This search asks which pressure gives K4CdAs2 (R-3m) a density of 2.875 g/cm³, to within 0.030 g/cm³. Each step is a PET-MAD-S 1.6 calculation in UPET 0.3.1. We can compute the crystal only at 0, 2, 4 and 6 GPa.

The search opens at 0 GPa with a result of 2.586 g/cm³. So far the result is too low, and physics points the way: pressure raises the density. The search therefore tries 4 GPa and obtains 3.081 g/cm³. Drawing a straight line through the two latest points puts the target near 2.3 GPa. At 2 GPa, the nearest setting we can use, the value is 2.863 g/cm³. That is within the tolerance, so the search stops here.